A series of r2SCAN calculations in VASP 6.6.1 was undertaken to establish the biaxial strain in the (100) plane at which the mean nearest-neighbour distance of W5Mo (C2/m) lies within 0.01 Å of 2.79 Å. It should be noted that results can be obtained only at 0, +1.2, +2.4 and +3.6 %.

The initial run was made at 0 % and produced 2.74 Å. Because stretching a crystal usually moves its atoms apart, a value that is too low indicates which side of the range to pursue. The run at +1.2 % was chosen on that basis and yields 2.76 Å.

As the last step did not go far enough, though in the right direction, the next setting was +2.4 %. It produced 2.77 Å. The last step went in the right direction but not far enough, so the next run was made further on, at +3.6 %. It gave 2.79 Å. The tolerance is met, and the search is accordingly closed.